We calculate the effective hole mass of 8 crystals that contain scandium one by one with PW91 in SIESTA until one reaches 2.027 mₑ within 0.060 mₑ. For the structures, we rely on a prior relaxation with PBE.

Earlier calculations give the band gap of each candidate, as the following table lists.

```
candidate	structure	band gap (eV)
YScInN3	Imm2	1.15
ScAlGaInS6	R3	1.55
MgSc6HfO12	C2	3.88
LaYSc2O6	P-6m2	3.17
ScAlInN3	P3m1	1.65
ScAl2GaIn2N6	Cm	1.52
NaScZr2O6	I-42m	2.99
Y3Sc2InN6	P3m1	0.51
```

For crystals that contain scandium, earlier results link a larger band gap to a mostly larger effective hole mass, and the search relies on this link. We begin with YScInN3, which gives 0.626 mₑ. This is too low, so we turn to a crystal with a larger band gap: LaYSc2O6, with 3.17 eV, which gives 2.034 mₑ. The result matches the target within the tolerance, which identifies this crystal as the one sought.